The target is a lattice parameter a of 4.0162 Å for Au (fcc), to within 0.0200 Å. Runs with PBEsol in VASP 6.6.1 at different values of the share of Au replaced by Rh are used to locate it. We were able to run the calculations at 0, 25, 50, 75 and 100 %, and at no other settings.

Starting at 50 %, we obtain 3.9308 Å. That result is too low. To see which direction raises it, a second run is made at 75 %, giving 3.8565 Å.

A straight line through the last two runs reaches the target at about 21 %. The nearest available setting is 25 %, which gives 4.0061 Å. The search ends here, since 4.0061 Å at 25 % lies within the tolerance.